To determine at which biaxial strain in the (001) plane the effective hole mass of HfTiO4 (I4_1md) comes to 4.362 mₑ (within 0.100 mₑ), we performed a series of PBE calculations with VASP 6.6.1. Runs can be carried out only at 0, +0.75, +1.5 and +2.25 %, with no intermediate settings.

Starting at 0 %, we obtain 2.368 mₑ. With the first run placed at one end of the range of settings and its result too low, all remaining candidates lie on a single side. Among them, +1.5 % comes next, and it gives 3.287 mₑ. The value approaches the target but does not yet reach it. Going further, to +2.25 %, gives 4.370 mₑ. This agrees with the target of 4.362 mₑ within the tolerance, and the search therefore ends here. Interpolated between the runs, the setting giving precisely 4.362 mₑ lies at about +2.244 %.